**Finding the share of S replaced by Te that gives PbS (rock salt) a chosen mean nearest-neighbour distance**

We want the mean nearest-neighbour distance of PbS (rock salt) to come to 2.96 Å, within 0.01 Å, and ask which share of S replaced by Te achieves this. The answer comes from PBEsol calculations in VASP 6.6.1. Only the settings 0, 25, 50, 75 and 100 % are open to calculation, and no values in between can be tried.

Our first calculation is made at 50 %. It gives 3.10 Å. This is too high, and a single run does not tell us which way to go. A second run at 75 % gives 3.16 Å. That step moved us away from the target. We therefore try 0 %, on the other side, and obtain 2.95 Å. This is within the tolerance, and the search ends here after three runs. For exactly 2.96 Å, interpolation between the runs suggests a setting of about 3.3 %.